# Finding the pressure that gives H4SeCN2 (P2_12_12) its wanted band gap

For H4SeCN2 (P2_12_12), we search for the pressure that yields a band gap of 2.60 eV within 0.03 eV, running r2SCAN+D3(BJ) calculations in the unnamed plane-wave code. Runs are available at 0, 1, 2 and 3 GPa and at no other settings.

Starting at 0 GPa, we find 3.07 eV. With the first run at the edge of the range and its value too high, every remaining candidate lies on one side. The search turns to 2 GPa and obtains 2.59 eV. This meets the target of 2.60 eV within the tolerance, so no further runs are needed. An interpolation between the runs locates exactly 2.60 eV near 1.96 GPa.